The question here is which of 8 crystals of space group P4/mmm that contain silicon has a density of states near the Fermi level of 0.472 states/eV per atom, within 0.020 states/eV per atom. I calculated the density of states near the Fermi level for one candidate at a time with PBEsol in SIESTA.

The mean nearest-neighbour distance of each candidate is known from earlier calculations and is listed in the following table.

| candidate | mean nearest-neighbour distance (Å) |
|---|---|
| CoNiSi4 | 2.308 |
| ZnIn2SiO6 | 1.952 |
| Nb2SiC | 2.401 |
| ZnAl2SiO6 | 1.907 |
| Nb2SiN | 2.380 |
| ZnGa2SiO6 | 1.919 |
| TiNiSi2 | 2.577 |
| Sc2ZnSi | 2.828 |

Among crystals of space group P4/mmm that contain silicon, a larger mean nearest-neighbour distance has mostly gone with a higher density of states near the Fermi level in earlier results. This guided the choice of candidates. I began with CoNiSi4, which gave 0.181 states/eV per atom. This is too low, so I turned to a crystal with a larger mean nearest-neighbour distance: Sc2ZnSi, whose mean nearest-neighbour distance is 2.828 Å. It gave 0.646 states/eV per atom. A straight line through the last two results put the target at a mean nearest-neighbour distance of about 2.633 Å. Of the remaining candidates, TiNiSi2 came nearest (2.577 Å) and gave 0.484 states/eV per atom. That places the crystal within the tolerance, and the search among the candidates ended there.